KBe2BO3F2 (R-3c): band gap against strain along [0001] under uniaxial stress

This search varies the strain along [0001] under uniaxial stress for KBe2BO3F2 (R-3c). The target is a band gap of 6.108 eV, give or take 0.009 eV. The calculations use PBEsol in Quantum ESPRESSO 7.5. The runs are limited to -1.2, 0, +1.2 and +2.4 %.

A run at 0 % comes first. It gives 6.168 eV. The value is too high. With one point the direction is unclear. At -1.2 %, the second run gives 6.228 eV.

A linear estimate from the last two runs points to about +1.2 %. We run at +1.2 %, the closest setting available. The result is 6.106 eV. The tolerance is met, so the search ends. It took three runs in total.